Screening crystals of the Cu3Au type that contain palladium for a target formation energy

Which of 8 crystals of the Cu3Au type that contain palladium reaches a formation energy of 0.053 eV/atom, within 0.006 eV/atom? To answer this, I computed the formation energy of one candidate at a time with PBE in SIESTA.

Table 1 lists the volume per atom of each candidate, taken from earlier calculations.

| candidate | volume per atom (Å³) |
|---|---|
| Cd3Pd | 18.99 |
| Ni3Pd | 12.00 |
| PdPt3 | 15.48 |
| Cu3Pd | 12.77 |
| Pd3Pt | 15.22 |
| NiPd3 | 14.37 |
| AgPd3 | 15.86 |
| Fe3Pd | 12.98 |

Within crystals of the Cu3Au type that contain palladium, earlier calculations show that the formation energy mostly moves against the volume per atom, such that a larger volume per atom means a lower formation energy. The search followed this trend. The first candidate was Pd3Pt, for which I obtained a formation energy of -0.016 eV/atom. This is too low, so I turned to a crystal with a smaller volume per atom: NiPd3, whose volume per atom is 14.37 Å³. It gave 0.034 eV/atom. That is too low. Moving to a smaller volume per atom, I calculated Fe3Pd, whose volume per atom is 12.98 Å³, and found 0.055 eV/atom. With this result inside the tolerance, I identified this crystal as the one sought.